### Finding the thickness of a film with (110) faces at which YPO4 (I4_1/amd) reaches a given band gap

The task is to find the thickness of a film with (110) faces that brings the band gap of YPO4 (I4_1/amd) to 4.748 eV, within 0.020 eV. Each run is a calculation with PBEsol in the unnamed code. Calculations are available only at the following settings: 4.9, 7.3, 9.7 and 12.2 Å.

We begin at 9.7 Å. The result is 4.874 eV.
The value is above the target. The direction to move is not yet known, so we try 7.3 Å. The result is 4.737 eV.
This is within the tolerance. No further run is needed.